Out of 13 films with (100) faces that contain germanium, I wanted one whose work function came to 4.29 eV within 0.04 eV. I ran PBEsol calculations in GPAW, one candidate after another. For each candidate, the mean nearest-neighbour distance from earlier calculations is shown in the table.

```
candidate        crystal structure    film  mean nearest-neighbour distance (Å)
TiTaSi2Ge2(100)                 C2   8.5 Å                                2.562
PtGe4(100)                  P4/nbm  12.0 Å                                2.532
TiNbSi3Ge(100)                  C2   8.4 Å                                2.566
LaRhGe3(100)                  I4mm   4.4 Å                                2.600
LaNi2Ge2(100)               I4/mmm   8.3 Å                                2.452
Si4GeC(100)                   Imm2   7.2 Å                                2.138
MoSiGe(100)                   I4mm   4.9 Å                                2.583
PdRuSiGe(100)                 P2_1  14.4 Å                                2.469
ZrGe(100)                     Pnma   3.5 Å                                2.648
NiPdGe2(100)                Pmn2_1   7.0 Å                                2.366
GeC3(100)                     Imm2   5.7 Å                                1.571
NiPtGe2(100)                Pmn2_1   5.4 Å                                2.372
Si2Ge3C(100)                  Imm2   5.4 Å                                2.139
```

For films with (100) faces that contain germanium, a larger mean nearest-neighbour distance had mostly gone with a smaller work function in earlier results. I chose candidates with that in mind.

1. The first candidate was NiPdGe2(100), and its work function came out as 4.61 eV.
2. The result was above the target, so the next candidate needed a larger mean nearest-neighbour distance. I chose TiTaSi2Ge2(100) (2.562 Å), which gave 4.32 eV.

Since that was close enough to 4.29 eV, this crystal was the one sought.